Calculations with LDA in SIESTA 5.4.2 are used to determine the biaxial strain in the (001) plane at which CaHf2O5 (Cmcm) attains a band gap of 4.84 eV, to within 0.02 eV. All structures had first been relaxed with r2SCAN, and the present calculations were carried out on these relaxed structures. At our disposal are runs at the settings -1.5, -0.75, 0, +0.75 and +1.5 % and at no others, and it is within this set that the answer has to be found.

At +0.75 %, the starting point, the result is 4.56 eV. The value is below the target, and a single run leaves open which way to go. A further run is therefore made at -0.75 %, with the result 4.75 eV. On a linear estimate based on the last two runs the target lies at roughly -1.46 %. Of the settings available, -1.5 % comes closest, and there the result is 4.84 eV. This lies within the tolerance, and the search ends here.

Taken together, the runs form the sequence set out in the following table.

```
strain (%),band gap (eV)
0.75,4.56
-0.75,4.75
-1.5,4.84
```